### Setting the mean nearest-neighbour distance of HfIrRu2O8 (Pmmm) by adjusting the biaxial strain in the (100) plane

The aim is to find the biaxial strain in the (100) plane giving HfIrRu2O8 (Pmmm) a mean nearest-neighbour distance of 2.026 Å, accurate to 0.001 Å. Each run is a MACE-MPA-0 calculation in MACE 0.3.16. Any answer must be taken from the settings that can actually be run, which are 0, +1.5, +3 and +4.5 %.

A first calculation at +3 % yields 2.034 Å. So far the result is too high, and we know that stretching a crystal usually moves its atoms apart. That points to 0 % as the next setting. It gives 2.012 Å.

The linear estimate based on the last two results is about +1.9 %, so the next run is at +1.5 %, the nearest available setting. It gives 2.026 Å. That is within the tolerance, and the search is complete.